**Finding a crystal with the right elastic constant C12 among crystals with the rock-salt structure**

Which of 11 crystals with the rock-salt structure has an elastic constant C12 of 328 GPa, within 4 GPa? We calculate the elastic constant C12 with SevenNet-0 in SevenNet, one candidate at a time. Here is the mean nearest-neighbour distance for each candidate, as found in earlier calculations.

```
candidate  mean nearest-neighbour distance (Å)
NbGe                                      2.60
WC                                        2.20
ScBi                                      3.02
ScSb                                      2.96
ScN                                       2.26
SmS                                       2.83
ScP                                       2.66
VSi                                       2.45
ScAs                                      2.75
BaTe                                      3.54
NiS                                       2.37
```

Among crystals with the rock-salt structure, earlier results show that the elastic constant C12 is mostly lower when the mean nearest-neighbour distance is larger. This guides our choice of candidate.

First up is ScN, for which we obtain 119 GPa. We are below the target, so we go to WC, whose mean nearest-neighbour distance of 2.20 Å is smaller. This gives 326 GPa. This crystal matches the target closely enough, and the search is complete.